Search of crystals that contain tantalum for a wanted maximum zone-centre phonon frequency without LO shift

It was to be found which of 10 crystals that contain tantalum reaches a maximum zone-centre phonon frequency without LO shift of 192.80 cm⁻¹, within 20.00 cm⁻¹. For this, the candidates were calculated one at a time with SevenNet-l3i5, using SevenNet.

The candidates are listed below together with their mean atomic mass, known from before.

```json
[
  {"candidate": "Ta2Al3Pt", "structure": "P6_3/mmc", "mean atomic mass (u)": 106.32},
  {"candidate": "Ta2CrN3", "structure": "Immm", "mean atomic mass (u)": 75.99},
  {"candidate": "Ti3TaCo8", "structure": "R3m", "mean atomic mass (u)": 66.33},
  {"candidate": "ScTaGe4", "structure": "F222", "mean atomic mass (u)": 86.07},
  {"candidate": "TiTaAl5Co", "structure": "P4/mmm", "mean atomic mass (u)": 52.83},
  {"candidate": "TaN", "structure": "zinc blende", "mean atomic mass (u)": 97.48},
  {"candidate": "TaNbW5Mo", "structure": "R3m", "mean atomic mass (u)": 161.13},
  {"candidate": "LaTa2TlO7", "structure": "P4/mmm", "mean atomic mass (u)": 74.29},
  {"candidate": "TaNb3O8", "structure": "Cmmm", "mean atomic mass (u)": 48.97},
  {"candidate": "Li5Ta4O8", "structure": "F-43m", "mean atomic mass (u)": 52.15}
]
```

The candidates were chosen with the help of earlier results for crystals that contain tantalum, in which a higher mean atomic mass mostly goes together with a lower maximum zone-centre phonon frequency without LO shift.

1. The first candidate taken was Ti3TaCo8, and its maximum zone-centre phonon frequency without LO shift came out as 336.90 cm⁻¹.
2. Too high a result was obtained, and the next candidate, ScTaGe4, was picked for its higher mean atomic mass of 86.07 u. Its result is 297.98 cm⁻¹.
3. The result exceeded the target, and TaN, whose mean atomic mass was 97.48 u, was chosen for its higher mean atomic mass. It gave 217.21 cm⁻¹.
4. By a linear estimate through the last two results, the target lies at a mean atomic mass of about 100.93 u. Among the remaining candidates, Ta2Al3Pt is closest, at 106.32 u, and gave 567.12 cm⁻¹.
5. Against the rule of thumb, Ta2Al3Pt took the result further from the target. Evidently the mean atomic mass is not the only thing that matters, and the search went on. To bring the result down, TaNbW5Mo was taken next, as its mean atomic mass of 161.13 u is higher. It gave 188.40 cm⁻¹.

This crystal is therefore the one that was looked for, and the search was ended there.